## Tuning the density of ZrHfGe2O8 (I-4) by biaxial strain in the (001) plane

For ZrHfGe2O8 (I-4), we look for the biaxial strain in the (001) plane that gives a density of 6.92 g/cm³ within 0.01 g/cm³, using SevenNet-0 calculations in SevenNet. The setup permits runs at -1.5, -0.75, 0, +0.75 and +1.5 %. No intermediate or further settings enter the calculation.

We begin with a run at 0 %. It gives 7.03 g/cm³. The current value is too high. Since stretching a crystal usually lowers its density, the search moves to +0.75 %, which gives 6.97 g/cm³. From a linear estimate through the last two points, the target lies at about +1.37 %. At the nearest setting, +1.5 %, we find 6.92 g/cm³. The result meets the target of 6.92 g/cm³ within the tolerance, so the search stops here.

We collect every run from the steps above in the following table, in the order of execution.

```
strain (%)  density (g/cm³)
0                      7.03
0.75                   6.97
1.5                    6.92
```